Finding the biaxial strain in the (001) plane that gives Al2Ni3Ag3 (Pmm2) a chosen volume per atom

Let me now determine at which biaxial strain in the (001) plane the volume per atom of Al2Ni3Ag3 (Pmm2) equals 14.25 Å³ to within 0.02 Å³. I calculate it with PET-OMat-S, running UPET. Keep in mind that the only settings I am able to compute are -2, -1, 0, +1 and +2 %.

Starting at +2 %, I find 14.36 Å³. So far the result is too high, and I know that stretching a crystal usually gives it more volume. That points me to 0 %. It gives 14.15 Å³.

If the value changed linearly, the target would be reached at about +1.0 %. The closest available setting is +1 %. It gives 14.25 Å³. This is near enough to 14.25 Å³, and the search is finished.